Which of 13 crystals of space group I-4 that contain nitrogen has a minimum direct gap of 1.862 eV, within 0.100 eV? To answer this, the minimum direct gap is computed with r2SCAN, using VASP, for one candidate at a time.

The table below lists the mean nearest-neighbour distance of each candidate, taken from earlier calculations.

```
candidate  mean nearest-neighbour distance (Å)
ScZn2PN4                                 1.808
HfSn5N8                                  2.047
ZrSi4GeN8                                1.764
YScGa2N4                                 2.027
GaIn4N5                                  2.060
AlIn2AsN4                                2.002
Al4As2PN                                 2.125
YAlIn2N4                                 2.020
HfGe5N8                                  1.856
AlNO4                                    1.439
YGa2InN4                                 2.028
Zn2AlPN4                                 1.777
ScAlIn2N4                                1.995
```

In earlier results for crystals of space group I-4 that contain nitrogen, those with a larger mean nearest-neighbour distance mostly had a smaller minimum direct gap. The search relies on this trend when choosing candidates.

The search begins with AlIn2AsN4, and the calculation gives 0.807 eV. Because the last result is too low, the search moves to a crystal with a smaller mean nearest-neighbour distance, namely HfGe5N8 (1.856 Å). The result is 1.883 eV. This crystal meets the target of 1.862 eV within the tolerance, and the search ends after two runs.